We now ask at which pressure the density of InSb (zinc blende) reaches 5.786 g/cm³, to within 0.040 g/cm³, and we answer this with calculations using r2SCAN in VASP 6.6.1. Here the choice is limited: a run can be performed at 0, 2, 4 and 8 GPa, and at no other setting.

At 8 GPa, the first calculation gives a value of 6.371 g/cm³. So far the result is too high. Physics tells us that pressure raises the density, and following that hint we move to 2 GPa, where the value comes out at 5.814 g/cm³. The result therefore lies close enough to the target of 5.786 g/cm³, and we stop after two runs.